At which pressure does the change in volume per atom of AlN (wurtzite) come to -1.7 %, within 0.2 %? This was determined from MEAM calculations in LAMMPS. Within this study, runs can be made at 3, 6, 9 and 12 GPa and at no other setting.

Our initial setting of 12 GPa gives -4.4 %.

9 GPa was tried next, because the first run, made at the end of the range of settings, gave a value that was too low and left candidates on one side only. It gave -3.4 %.

At 3 GPa, the setting closest to the linear estimate of 3.9 GPa, the result is -1.2 %.

With the target bracketed by 3 GPa and 9 GPa, a run at the intermediate setting 6 GPa yields -2.4 %.

Linear interpolation between the results for the adjacent settings 3 GPa and 6 GPa reaches the target of -1.7 % at about 4.2 GPa, but no available setting lies there. Both results fall outside the tolerance, and the closer one, -1.2 %, belongs to 3 GPa.